The aim is the share of Cd replaced by Zn that brings the mean nearest-neighbour distance of Cd2TeSe (P3m1) to 2.6797 Å within 0.0100 Å. The calculations use PBEsol in Quantum ESPRESSO. Calculations are available only at 0, 33.3, 50, 83.3 and 100 %.

At 100 %, the first calculation yields 2.4888 Å. Starting from an extreme setting, the first run fell short of the target. With one side of the range excluded, 83.3 % was chosen next and gave 2.5050 Å. Since the last step approached the target without reaching it, we go further, to 50 %, and obtain 2.5524 Å. The last step went the right way, yet not far enough. A further run at 33.3 % gives 2.5644 Å. The last step moved in the right direction but not far enough, so the next run is at 0 %, further on. It gives 2.6843 Å. The result meets the target of 2.6797 Å within the tolerance, ending the search after five runs.